Selection of crystals of space group Cmc2_1 with a given minimum direct gap

Among 13 crystals of space group Cmc2_1, a crystal with a minimum direct gap within 0.07 eV of 0.85 eV is sought. Each candidate is calculated in turn with PBE, using GPAW.

The table below lists the mean nearest-neighbour distance of each candidate from earlier calculations.

| candidate | mean nearest-neighbour distance (Å) |
|---|---|
| Al2InN3 | 1.95 |
| TiO2 | 1.82 |
| Si5Ge | 2.37 |
| HfGeTe4 | 2.75 |
| Al2InAs3 | 2.51 |
| Cs2S3 | 2.65 |
| Cs2TeSe2 | 3.03 |
| K3SbS4 | 2.69 |
| Li2S3 | 2.27 |
| CdPb2As2 | 2.85 |
| Zn3Te2Se | 2.58 |
| Cs2Se3 | 2.89 |
| ScIn2N3 | 2.13 |

Among crystals of space group Cmc2_1, a larger mean nearest-neighbour distance has mostly gone with a smaller minimum direct gap in earlier results, and the search uses this as a guide.

For the first candidate, Al2InN3, the minimum direct gap comes out as 2.16 eV.

This is too high, so a crystal with a larger mean nearest-neighbour distance is next: Al2InAs3, with a mean nearest-neighbour distance of 2.51 Å. It gives 0.99 eV.

Joining the last two results by a straight line gives about 2.58 Å as the mean nearest-neighbour distance for the target. Zn3Te2Se, with 2.58 Å, is nearest among those left and gives 0.97 eV.

Being above the target, this calls for a larger mean nearest-neighbour distance. Cs2S3, at 2.65 Å, gives 1.40 eV.

Cs2S3 does not follow the expected trend: its result moved away from the target. Other factors besides the mean nearest-neighbour distance matter, and further candidates are calculated. Being above the target, this calls for a larger mean nearest-neighbour distance. Cs2Se3, at 2.89 Å, gives 0.85 eV.

This crystal meets the target of 0.85 eV within the tolerance, and the search stops.